**Locating the target minimum optical phonon frequency in a screen of crystals of two elements**

We look for a crystal among 12 crystals of two elements with a minimum optical phonon frequency of 161 cm⁻¹, to within 8 cm⁻¹. Each run covers one candidate, with PBE in VASP. Earlier calculations have already provided the bulk modulus of every candidate:

| candidate | bulk modulus (GPa) |
|---|---|
| Mg2Sn (antifluorite) | 41 |
| Ir2Sb (antifluorite) | 198 |
| HfB2 (P6/mmm) | 253 |
| Si3N4 (P6_3/m) | 235 |
| FeSi (P2_13) | 220 |
| CoCu2 (fluorite) | 105 |
| MnAl (P4/mmm) | 131 |
| WSi2 (I4/mmm) | 219 |
| Li3Bi (Fm-3m) | 29 |
| Ag2F (CdI2 type) | 80 |
| TaAs (I4_1md) | 176 |
| Si5Ge (P3m1) | 84 |

For crystals of two elements, earlier results link a higher bulk modulus mostly to a higher minimum optical phonon frequency. The next candidate is chosen accordingly.

The first candidate is HfB2, with a minimum optical phonon frequency of 439 cm⁻¹.

This is too high, so next is a crystal with a lower bulk modulus: Mg2Sn, with 41 GPa. It gives 184 cm⁻¹.

Since the value is too high, we pick Li3Bi, whose bulk modulus is lower at 29 GPa. The result is 157 cm⁻¹.

The target of 161 cm⁻¹ is met, and the search ends with this crystal.